### Finding the strain along [0001] under uniaxial stress that gives GaIn3N4 (P3m1) a target density

The question is at which strain along [0001] under uniaxial stress the density of GaIn3N4 (P3m1) reaches 6.524 g/cm³, within 0.005 g/cm³. I approached it with PET-OMat-S calculations in UPET 0.3.1. Runs are possible at -1.6, -0.8, 0, +0.8 and +1.6 % and at no other settings.

At +0.8 %, the calculation gives 6.474 g/cm³. At this point the result is too low. It is known that stretching a crystal usually lowers its density, so the search moves to 0 %. This gives 6.498 g/cm³. Linearly, the target would be reached at about -0.87 %. The nearest setting available is -0.8 %, and it yields 6.524 g/cm³. That is close enough to the target of 6.524 g/cm³, and the search concludes after three runs.